One candidate at a time, the change in volume per atom of 11 point defects in crystals that contain oxygen is calculated with SevenNet-l3i5 in SevenNet until one lies within 0.6 % of 3.8 %.

Listed below is the distance to the site's neighbours of every candidate, as obtained in earlier calculations.

```
candidate  crystal structure                      defect  mean distance to neighbours (Å)
MgZn7O8                 P3m1   P-doped, cell of 48 atoms                            2.260
ZrTiO4                  C2/m   F-doped, cell of 36 atoms                            2.150
LaAlO3                  R-3c                    12.5% Pb                            2.226
MgCu2O3                 Pmmn  As-doped, cell of 48 atoms                            2.310
Li2TaNbO6                 R3  Zn-doped, cell of 40 atoms                            2.187
Al3GaO6                   R3  Si-doped, cell of 40 atoms                            1.864
Al3InO6                   R3  Zn-doped, cell of 40 atoms                            2.138
AlGaO3                   R3c  Ge-doped, cell of 40 atoms                            1.954
SiO2                   I-4m2                      20% Ag                            2.030
PtRuO4                  Cmmm   F-doped, cell of 24 atoms                            2.120
LaYTa2O8                  P2                    12.5% Cl                            2.499
```

The choice draws on earlier results for point defects in crystals that contain oxygen: those with a larger distance to the site's neighbours mostly show a larger change in volume per atom.

The first candidate is F-doped ZrTiO4, with a change in volume per atom of 0.7 %. Since the result is below the target, the next candidate has a larger distance to the site's neighbours. The choice is LaAlO3 with 12.5% Pb (2.226 Å), which gives 6.4 %. A straight line through the last two results puts the target at a distance to the site's neighbours of about 2.191 Å. Of those left, Zn-doped Li2TaNbO6 comes nearest (2.187 Å), and it gives 0.8 %. Here the screening comes to an end with no hit. The rule behind the search, together with the results so far, calls for a distance to the site's neighbours between 2.187 Å and 2.226 Å, and the list of untried candidates holds none in that range. With 6.4 %, the value for LaAlO3 with 12.5% Pb was the closest.